The search described here concerns the share of Te replaced by Se at which the volume per atom of WSnTe4 (Imma) attains 29.46 Å³, allowing a deviation of 0.30 Å³. It relies on calculations with r2SCAN, run in VASP 6.6.1. Only the settings 0, 25, 50, 75 and 100 % are accessible to calculation.

The search begins at 0 %, where the result is 32.62 Å³.

The search began at the edge of the range of settings, where the computed value proved too high. All remaining candidates lie on a single side, and among them 25 % is examined next, with a result of 31.62 Å³.

The last two runs, joined by a straight line, indicate the target at roughly 79 %. The closest setting that can be used is 75 %, where the result is 28.29 Å³.

A linear estimate based on the last two results places the target near 57 %. The run is therefore made at 50 %, the closest available setting, and yields 29.36 Å³.

The value falls within the accepted tolerance, which brings the search to an end after four runs.